We want a crystal with a Sommerfeld coefficient of 15.515 mJ/(K²·mol of atoms), to within 0.600 mJ/(K²·mol of atoms), from a list of 10 crystals that contain iron. The calculations, with PBEsol+DMFT in w2dynamics 1.1.5 on the bands of Quantum ESPRESSO 7.5, go one candidate at a time. These calculations start from structures that had already been relaxed, using r2SCAN rather than the method applied here. The DMFT results are for the paramagnetic state at 600 K. The table below gives the quasiparticle mass enhancement for each candidate, taken from earlier calculations.

```
candidate             mass enhancement
Sc2Al4FeGe2 (I4/mmm)               1.1
ZrFeCo (Imma)                      2.1
TiGa5Fe2 (I4/mmm)                  4.1
Ca2TaFeO6 (P4/mmm)                 1.0
Fe3As (Pm-3n)                      4.4
FeSe4 (C2/m)                       1.3
Al5Fe3 (P4/mmm)                    1.4
Al4FeOs (Pmc2_1)                   1.4
V2Zn5Fe (P-4m2)                    2.4
ScFeCo (Imma)                      2.4
```

Among crystals that contain iron, a larger quasiparticle mass enhancement has mostly gone together with a larger Sommerfeld coefficient in earlier results, and the search makes use of this.

First in line is ZrFeCo, with a result of 7.906 mJ/(K²·mol of atoms).

The last result lies below the target, which calls for a larger quasiparticle mass enhancement. The candidate ScFeCo, at 2.4, yields 12.161 mJ/(K²·mol of atoms).

Too low, so we move to a larger quasiparticle mass enhancement. The choice is TiGa5Fe2, whose quasiparticle mass enhancement is 4.1, and its result is 15.362 mJ/(K²·mol of atoms).

That result lies within the tolerance, which makes this crystal the one being sought. The search ends after three runs.